Finding the pressure that gives GaAs (wurtzite) a chosen volume per atom

Using PBEsol+D3(BJ) in GPAW 26.7.0, I searched for the pressure at which GaAs (wurtzite) has a volume per atom of 22.391 Å³, with a tolerance of 0.070 Å³. The calculations were limited to the settings 0, 1.5, 3, 4.5 and 6 GPa. Any answer therefore refers to one of these values rather than to a point in between.

At 3 GPa, the first calculation gives 21.575 Å³. It is known that pressure lowers the volume per atom. As the result up to this point was too low, this pointed towards 0 GPa, which gave 22.368 Å³. This lies close enough to the target of 22.391 Å³, and the search was therefore stopped after two runs.